### Adjusting strain along [100] under uniaxial stress to reach a specified density in Ta3Nb3Sn2 (Pmm2)

At which strain along [100] under uniaxial stress does the density of Ta3Nb3Sn2 (Pmm2) reach 11.60 g/cm³, within 0.01 g/cm³? Calculations with PET-OMat-S in UPET are used to find it. Only the settings -2, -1, 0, +1 and +2 % are available for runs.

At −2 %, the result is 11.69 g/cm³.
Because stretching a crystal usually lowers its density, a value that is too high calls for a move toward 0 %. That run gives 11.63 g/cm³.
A linear estimate from the last two runs puts the target near +1.0 %. The next run is at +1 %, the closest setting available, and gives 11.60 g/cm³.
This matches the target within tolerance. Three runs in total.